We are looking among 11 films that contain silicon for one with an ionisation energy of 8.117 eV, give or take 0.070 eV. Candidates are calculated one by one with r2SCAN+D3(BJ) in the unnamed plane-wave code.

Earlier calculations give the following band gap for each candidate.

```
candidate	crystal structure	film	band gap (eV)
Si6Sb2N4O3(010)	–	8 Å, Sb at the surface	1.73
Si6P2N4O3(010)	–	8 Å, P at the surface	1.94
Ga2SiGeO7(010)	Cm	4.1 Å	1.40
ZnSiN2(11-20)	P3m1	7.7 Å	1.43
Si6As2N4O3(010)	–	8 Å, As at the surface	1.31
Zn2SiO4(010)	Pbam	14.0 Å	2.61
Si3N4(0001)	P6_3/m	7.3 Å	2.41
SiGeSnN4(010)	P2_1/m	7.8 Å	0.48
Si2N2O(010)	–	8 Å, N at the surface	3.58
SiO2(110)	rutile	8.9 Å	4.47
Si5S2O8(10-10)	–	7 Å, S at the surface	1.82
```

For films that contain silicon, earlier results point to a trend: the band gap and the ionisation energy mostly rise together. So a larger band gap suggests a higher ionisation energy, and we pick accordingly.

We start with Si6P2N4O3(010). Its ionisation energy is 5.686 eV. Below target, so on to SiO2(110), where the band gap is larger (4.47 eV). It gives 8.071 eV. That matches the target of 8.117 eV, and the search ends with this crystal.